## Finding the biaxial strain in the (001) plane that gives ZnO (zinc blende) the wanted density

We want to find the biaxial strain in the (001) plane at which ZnO (zinc blende) has a density of 5.721 g/cm³, give or take 0.005 g/cm³. To find it, we run WC in GPAW 26.7.0. We can only run the calculation at a fixed set of settings, namely -2, -1, 0, +1 and +2 %.

The first run, at -1 %, gives 5.772 g/cm³. The value so far is too high. We know that stretching a crystal usually lowers its density, so the next setting should lie on the side that corrects this. That points to +1 %, which gives 5.721 g/cm³. This result is within the tolerance, which ends the search.